## Matching a desired formation energy within crystals of space group Pnma that contain phosphorus

To find which of 13 crystals of space group Pnma that contain phosphorus has a formation energy of −0.637 eV/atom within 0.020 eV/atom, calculations with SevenNet-l3i5 in SevenNet were carried out candidate by candidate. Earlier calculations have provided the volume per atom for each candidate. These values are given below.

| candidate | volume per atom (Å³) |
|---|---|
| MnCoP | 11.27 |
| CrP | 12.14 |
| FeCoP | 10.81 |
| ZrP2 | 16.90 |
| NbCrP | 13.72 |
| NbReP | 14.89 |
| MnP | 11.95 |
| NbMnP | 13.25 |
| CoReP | 11.95 |
| CoP | 11.44 |
| WP | 14.72 |
| ZrNbP | 17.72 |
| HfNbP | 17.25 |

In the search, use was made of the tendency, seen in earlier results for crystals of space group Pnma that contain phosphorus, of a larger volume per atom to go mostly with a lower formation energy.

The calculation for FeCoP, taken first, gave −0.581 eV/atom. As the value exceeded the target, CoP, whose volume per atom is larger at 11.44 Å³, was calculated next and gave −0.625 eV/atom. The search was accordingly concluded, this crystal being the one that was looked for.